### Finding the biaxial strain in its plane that gives GeSb2Te3Se (single layer) its wanted mean nearest-neighbour distance

The task: find the biaxial strain in its plane that gives GeSb2Te3Se (single layer) a mean nearest-neighbour distance of 2.8955 Å, within 0.0006 Å. We use PET-OMat-S in UPET. Only the settings -0.5, 0, +0.5 and +1 % are available for a run, and the search stays within them.

The first run, at 0 %, gives 2.9013 Å. So far the value is too high. We know that stretching a crystal usually moves its atoms apart. This points to -0.5 % as the next setting, and it yields 2.8957 Å. The search ends here, since the result matches 2.8955 Å within the tolerance.